**Searching crystals that contain platinum for a target volume per atom**

Which of 11 crystals that contain platinum has a volume per atom of 18.12 Å³, to within 0.20 Å³? We calculate the volume per atom one candidate at a time with PET-OMat-S in UPET.

Each candidate's mean atomic mass is available in advance, as listed below.

```
candidate            mean atomic mass (u)
MnCo6Pt (P4/mmm)                     75.5
Co6PtRh4Ir (P1)                      96.0
PtS (P4_2/m)                        113.6
PdPt5Si5Ge (Pm)                     107.9
Al4CoNiPt2 (P4/mmm)                  77.0
MnFe4Pd3Pt2 (Pm)                     98.8
VPd2PtSi4 (Pm)                       71.4
PdPt5Ge3 (Amm2)                     144.4
Cu5Pt (Pmmm)                         85.5
PdPtSn8 (C222)                      125.1
Fe2Co2Ni2PdPt (R3m)                  81.1
```

Earlier work on crystals that contain platinum shows that their volumes per atom mostly grow with their mean atomic masses, so the mean atomic mass of a candidate is a fair guide to its volume per atom.

Our first choice is MnCo6Pt, with a result of 11.75 Å³.

We need a higher value, so we choose PdPtSn8 with its higher mean atomic mass of 125.1 u. It gives 24.89 Å³.

A straight line through the last two points reaches the target at a mean atomic mass near 99.5 u. The best match left is MnFe4Pd3Pt2, with a mean atomic mass of 98.8 u, which gives 14.10 Å³.

A straight line through the last two results puts the target at a mean atomic mass of about 108.6 u. Of the crystals left, PdPt5Si5Ge comes nearest, at 107.9 u, and gives 15.16 Å³.

That falls short. A crystal with a higher mean atomic mass is next, namely PtS at 113.6 u, giving 17.52 Å³.

To sum up the search: to reach 18.12 Å³, the wanted crystal would need a mean atomic mass somewhere between 113.6 u and 125.1 u. This follows from the rule we used and from the results we already have. Among the candidates not yet tried, none has a mean atomic mass in that range, so we end the search here. The best we reached was 17.52 Å³, for PtS.